### Crystals that contain aluminium: locating a crystal with a prescribed formation energy

We searched 12 crystals that contain aluminium for a crystal whose formation energy equals −0.31 eV/atom to within 0.05 eV/atom, calculating one candidate at a time with PBEsol in VASP 6.6.1. Values of the mean nearest-neighbour distance from earlier calculations are given for all candidates in the table that follows.

```
candidate	mean nearest-neighbour distance (Å)
Al3As2P (P6_3mc)	2.41
AlGa2In3As6 (P3m1)	2.51
Li3Al (I4/mmm)	2.82
Sc6AlInN8 (P2)	2.18
Al2CoCu (P3m1)	2.48
ScAl2GaN4 (Cm)	1.92
LaAlSe3 (P6_3/mmc)	2.57
AlGa3InSb5 (R3m)	2.67
AlGa (R-3m)	2.81
Al2CoNi (Pm)	2.42
Al2GaSbP2 (I-4m2)	2.43
VAl2Ge (P4/mmm)	2.71
```

For crystals that contain aluminium, previous results indicated that a larger mean nearest-neighbour distance was mostly accompanied by a higher formation energy. This trend was used to choose the next candidate.

The initial candidate, Al3As2P, gave a formation energy of −0.47 eV/atom. The next candidate, Al2CoCu, was chosen for its larger mean nearest-neighbour distance of 2.48 Å, because the previous value was too low. It gave −0.04 eV/atom. From the last two results, a straight line indicated a mean nearest-neighbour distance of about 2.44 Å. Of the crystals not yet calculated, Al2GaSbP2 (2.43 Å) was closest and gave −0.30 eV/atom. This crystal was therefore the one sought, and the search ended.